The question considered here is which share of Sb replaced by As brings the formation energy of AlGa2InSb4 (Pm) to -0.195 eV/atom, to within 0.010 eV/atom. It is answered by calculations in the unnamed code with PBEsol. Runs were possible at 0, 25, 50, 75 and 100 % only, and the discussion below is confined to these settings.

A first run is made at 0 %, yielding -0.084 eV/atom.

An extreme setting was chosen for the first run, and the result exceeds the target. Consequently the search is confined to one side of the range. The next run, at 25 %, returns -0.105 eV/atom.

Proceeding in the same direction, as the last step was insufficient, the next run at 50 % yields -0.163 eV/atom.

A straight line through the last two results reaches the target at about 64 %. The nearest available setting is 75 %, which gives -0.233 eV/atom.

Although the target of -0.195 eV/atom falls between the results obtained for 50 % and 75 %, which are neighbouring settings, neither result lies within the tolerance. Of the two, 50 % comes closest, giving -0.163 eV/atom. A straight line drawn between the two results would meet the target at roughly 61 %.